Choice of biaxial strain in the (0001) plane for a target band gap in AlGaO3 (R3)

I ask at which biaxial strain in the (0001) plane the band gap of AlGaO3 (R3) reaches 4.8 eV, within 0.1 eV, and answer it with HSE06@PBE calculations in GPAW. Before these calculations I relaxed the crystal structures with a different method, PBE. The available settings are limited to 0, +0.75, +1.5 and +2.25 %. No other settings can be run.

Beginning with 0 %, I get 5.3 eV. The first run used a setting at one end of the available range, and its result was too high. Only the settings on one side of it are left, so I run +0.75 % next. It gives 5.2 eV. That moved toward the target without reaching it. I continue in the same direction to +2.25 % and get 4.8 eV. This is within the tolerance, so I stop here.